**Looking through crystals of space group C2/c for a crystal of the right maximum zone-centre phonon frequency without LO shift**

Out of 10 crystals of space group C2/c, which one has a maximum zone-centre phonon frequency without LO shift of 814 cm⁻¹, to within 30 cm⁻¹? I calculated the candidates one by one with PBEsol in the unnamed code. Here is the volume per atom for each candidate, taken from earlier calculations:

```
candidate  volume per atom (Å³)
LaNbS4                    22.63
CaZnSi2O6                 11.08
Pb3TeSe2                  30.06
CaMgSi2O6                 11.00
AlInS2                    23.28
MgTeH2O5                  11.81
CaCdSi2O6                 12.15
Sr3Si2Sb4                 31.57
LuBiO4                    12.62
YBiO4                     13.05
```

In crystals of space group C2/c, the volume per atom and maximum zone-centre phonon frequency without LO shift have tended to move in opposite directions in earlier results: a larger volume per atom mostly means a lower maximum zone-centre phonon frequency without LO shift. That guides the search.

1. The first candidate is CaMgSi2O6, with a maximum zone-centre phonon frequency without LO shift of 1044 cm⁻¹.
2. Since the result is too high, I moved to a crystal with a larger volume per atom, namely YBiO4 (13.05 Å³), which gives 615 cm⁻¹.
3. A linear estimate based on the last two results points to a volume per atom of around 12.10 Å³. I took CaCdSi2O6, whose volume per atom of 12.15 Å³ is closest, and got 1036 cm⁻¹.
4. The value is above the target. A crystal with a larger volume per atom is needed, so I took LuBiO4 (volume per atom of 12.62 Å³), and it gives 619 cm⁻¹.

So the search stops here without a hit. From what we have computed and the rule we followed, the volume per atom of the wanted crystal should lie between 12.15 Å³ and 12.62 Å³. None of the remaining untried candidates lies there, and the nearest value we found was 619 cm⁻¹, for LuBiO4.